To determine the biaxial strain in the (11-20) plane at which AlGa5Sb6 (P3m1) attains a mean nearest-neighbour distance of 2.6557 Å, within 0.0020 Å, a series of PBEsol calculations was carried out in VASP. Calculations are available only at -1.5, -0.75, 0, +0.75 and +1.5 %, so the search is confined to these settings.

At 0 %, the initial run yields 2.6462 Å. It is known that stretching a crystal usually moves its atoms apart. As the result so far was too low, the search continued with +1.5 %, yielding 2.6640 Å. A straight line through the last two results reaches the target at about +0.80 %. The nearest available setting is +0.75 %, which gives 2.6568 Å. This is close enough to the target of 2.6557 Å, and the search ended after three runs.